### Finding a crystal with a set maximum zone-centre phonon frequency without LO shift among crystals of space group P-6m2 that contain selenium

Target: a maximum zone-centre phonon frequency without LO shift of 467.6 cm⁻¹, within 9.0 cm⁻¹. Candidates: 11 crystals of space group P-6m2 that contain selenium. Each is calculated in turn with LDA in CP2K. Earlier calculations give the volume per atom for every candidate. The table lists them.

```
candidate	volume per atom (Å³)
AlGaIn2Se6	23.85
Ga2TeSe	26.58
In2TeSe	31.42
MoTeSe	22.16
Y2GaInSe6	26.26
MoSeS	18.24
Ga2SeS	22.17
InSe	28.22
CrMoSe4	18.81
GaSe	23.69
AlSe	24.01
```

Earlier results for crystals of space group P-6m2 that contain selenium show a trend. Those with a larger volume per atom mostly have a lower maximum zone-centre phonon frequency without LO shift. This guides the choice of candidates.

First, AlGaIn2Se6 is tried. Its maximum zone-centre phonon frequency without LO shift is 359.2 cm⁻¹. The last result is too low. A crystal with a smaller volume per atom is next. This is CrMoSe4, with a volume per atom of 18.81 Å³. It gives 404.2 cm⁻¹. The value lies below the target. So the next candidate should have a smaller volume per atom. MoSeS is chosen, at 18.24 Å³. Its result is 463.8 cm⁻¹. This crystal is the one sought. The search ends after three runs.